# Matching a target transverse speed of sound within crystals of space group Cmmm

Goal: among 10 crystals of space group Cmmm, find one whose transverse speed of sound is 1.483 km/s, allowing 0.040 km/s either way. We run MACE-MPA-0 in MACE 0.3.16 for one candidate at a time.

We already have the mean atomic mass for each candidate, so we list it here:

| candidate | mean atomic mass (u) |
|---|---|
| Mg3ZnO4 | 25.3 |
| NaSrSn2O6 | 44.4 |
| BaSrHf2O6 | 67.8 |
| Mg5ZnS6 | 31.6 |
| SrCaZr2O6 | 40.6 |
| Ba2SrZr2SnO9 | 53.8 |
| InPO4 | 35.0 |
| Ba2SrSn3O9 | 57.5 |
| Bi4TeSO4 | 106.0 |
| Sc2AlGa | 46.7 |

In earlier results for crystals of space group Cmmm, the crystals with a lower transverse speed of sound were mostly the ones with a higher mean atomic mass, so we use the mean atomic mass to guide the search.

We start with NaSrSn2O6, which gives 3.276 km/s. That is too high. The next candidate, Bi4TeSO4, has a higher mean atomic mass (106.0 u) and gives 1.501 km/s. This is close enough to the target of 1.483 km/s, so the search ends with this crystal after two runs.